**The density of states near the Fermi level of MgNi2Sn (Heusler) as a function of thickness of a film with (110) faces: locating the target**

For MgNi2Sn (Heusler), we are looking for the thickness of a film with (110) faces that gives a density of states near the Fermi level of 0.601 states/eV per atom within 0.005 states/eV per atom. Each run is a PBEsol calculation in GPAW. The available settings are 6.5, 8.6, 10.8 and 12.9 Å, and nothing in between can be run.

We started at 12.9 Å and got 0.504 states/eV per atom.

A value that is too low from the very end of the range narrows things down to one side. Our next run therefore used 8.6 Å, and it returned 0.555 states/eV per atom.

We are heading the right way and need to go further, so the next run is at 6.5 Å. It comes out at 0.600 states/eV per atom.

That is within the tolerance, so the search ends here after three runs.

Here are all the runs so far, in the order they were made.

\begin{tabular}{lr}
\hline
thickness (Å) & DOS within 0.2 eV of the Fermi level (states/eV per atom) \\
\hline
12.9 & 0.504 \\
8.6 & 0.555 \\
6.5 & 0.600 \\
\hline
\end{tabular}